At what strain along [001] under uniaxial stress does GaInAg2S4 (I-4) have a volume per atom of 22.760 Å³, within 0.005 Å³? This is determined by calculation, using PBE+D3(BJ) in CP2K. For this study, calculations are possible at -2.4, -1.6, -0.8 and 0 % and at no other setting.

The initial run was made at 0 % and gave 22.851 Å³. The result stands too high, and stretching a crystal usually gives it more volume. On that basis -0.8 % is chosen next and gives 22.820 Å³.

The last two runs, joined by a straight line, point to about -2.35 %. The run at -2.4 %, the nearest available, gives 22.757 Å³. This is within tolerance of the target, so the search ends after three runs.